**Which strain along [1-100] under uniaxial stress gives Li3N (P6_3/mmc) the Young's modulus we want?**

Using PBEsol in Quantum ESPRESSO, I look for the strain along [1-100] under uniaxial stress at which the Young's modulus of Li3N (P6_3/mmc) equals 121.61 GPa, within 0.70 GPa. You can choose among -3, -1.5, 0, +1.5 and +3 %, since these are the settings at which runs can be done.

I begin with 0 %, which yields 116.31 GPa.

I am below the target and do not yet know in which direction to go. At +3 % I get 102.85 GPa.

I fit a straight line to the last two runs and read off about -1.2 %. The run at -1.5 %, the nearest available setting, gives 120.35 GPa.

Still not far enough, although the direction is right. The run at -3 % gives 123.67 GPa.

I have to stop without a setting that fits. -3 % and -1.5 % sit next to each other and bracket 121.61 GPa, but each result is outside the tolerance. Of the two, -1.5 % comes closest at 120.35 GPa. On a straight line between them, the target would be met at about -2.1 %.